# Data for crystals that contain molybdenum: locating a given mean nearest-neighbour distance

Among 12 crystals that contain molybdenum, one with a mean nearest-neighbour distance of 2.14 Å is wanted, to within 0.03 Å. The mean nearest-neighbour distance is obtained for each candidate in turn with PBEsol, using VASP. Each candidate is listed below together with its mean atomic mass, which is already known.

| candidate | structure | mean atomic mass (u) |
|---|---|---|
| HfMoSi4 | Cmme | 64.46 |
| Cr2Mo5 | Fmmm | 83.39 |
| CoRu4Mo3 | C2 | 93.88 |
| TaMo3 | Cmmm | 117.20 |
| Zr2VMo2N5 | R3m | 49.53 |
| WMoTeO9 | P-3m1 | 45.95 |
| Pt2MoSi3 | Pmc2_1 | 95.06 |
| NbMoN2 | P-6m2 | 54.22 |
| HfMoCN | P3m1 | 75.11 |
| MoN | P-62m | 54.98 |
| TiTaMo | Imma | 108.26 |
| MoS2O9 | Cmmm | 25.34 |

The choice is guided by earlier results for crystals that contain molybdenum: within that group, those with a higher mean atomic mass mostly show a larger mean nearest-neighbour distance.

Beginning with WMoTeO9, the result is 1.89 Å. Too low, so the search moves to a higher mean atomic mass. HfMoCN, at 75.11 u, yields 2.20 Å. On a straight line through the two latest results, the target corresponds to a mean atomic mass of about 69.47 u. Among the remaining candidates HfMoSi4 is nearest, with 64.46 u. Its value is 2.61 Å. With HfMoSi4 the result moves the wrong way, so the mean atomic mass is only a rough guide. The search continues from here. Since the result exceeds the target, Zr2VMo2N5 is chosen next for its lower mean atomic mass of 49.53 u. Its value is 2.14 Å. This is the crystal sought, as its value is close enough to 2.14 Å.